For HfTa2NbC4 (Cm), the biaxial strain in the (001) plane is to be found at which the mean nearest-neighbour distance comes to 2.218 Å, with a tolerance of 0.002 Å. The runs are done with r2SCAN in VASP 6.6.1. Runs can be performed at the following settings only: -2.25, -1.5, -0.75 and 0 %.

The first run is made at 0 %, and 2.239 Å is obtained.

Because stretching a crystal usually moves its atoms apart, a value that is too high indicates on which side the next setting should lie. The setting −1.5 % was taken and yielded 2.218 Å. With this, the target of 2.218 Å is met within the tolerance, and the search is ended.